# Screening crystals that contain molybdenum for a target volume per atom

Using PET-MAD-S 1.6 in UPET 0.3.1, we look for a crystal with a volume per atom of 21.973 Å³, within 0.300 Å³, among 15 crystals that contain molybdenum. The candidates are calculated one by one. Before starting, here is the mean atomic mass of every candidate:

| candidate | structure | mean atomic mass (u) |
|---|---|---|
| MoPb2 | P6_222 | 170.12 |
| NbMo2N3 | P6_3/mmc | 54.47 |
| W2Mo | Cmme | 154.54 |
| HfAlGaMoO8 | Cm | 41.59 |
| TaMo | P4/mmm | 138.45 |
| HfMoSiC | R3m | 78.63 |
| Zr2MoN | P6_3/mmc | 73.10 |
| Nb2MoN3 | P-6m2 | 53.96 |
| W2Mo5 | R-3m | 121.06 |
| Cu5Mo | P6_322 | 68.95 |
| W3Mo3B2P2 | Amm2 | 92.29 |
| HfMoC | P31m | 95.48 |
| WMoO6 | P42_12 | 46.97 |
| WMo | R-3m | 139.90 |
| WMoN2 | C2/m | 76.95 |

For crystals that contain molybdenum, a higher mean atomic mass mostly goes with a larger volume per atom, according to earlier results. This helps us decide which candidate to try. Our first run is for WMoN2, which gives 9.993 Å³. Too low. Next is MoPb2, whose mean atomic mass is higher, at 170.12 u. Its result is 22.129 Å³. That is close enough to the target of 21.973 Å³, so the search ends with this crystal after two runs.